Question: at which pressure does the band gap of H5C9SClO (P-1) reach 1.900 eV, within 0.010 eV? Calculations with HSE06+D3(BJ) in the unnamed plane-wave code answer it. Structure relaxation precedes these calculations and uses r2SCAN+D3(BJ). Runs are possible only at 0, 1.5, 3 and 4.5 GPa.

The first run, at 0 GPa, gives 2.007 eV. The first run sits at an end of the available range, and its value is too high. This leaves settings on one side only. The next run uses 3 GPa and gives 1.832 eV. The last two runs, joined by a straight line, point to about 1.8 GPa. The next run, at 1.5 GPa, the nearest available setting, gives 1.898 eV. That is within the tolerance. The search ends after three runs.

The following table gives every run, in the order it was made.

```json
[
  {"pressure (GPa)": 0, "band gap (eV)": 2.007},
  {"pressure (GPa)": 3, "band gap (eV)": 1.832},
  {"pressure (GPa)": 1.5, "band gap (eV)": 1.898}
]
```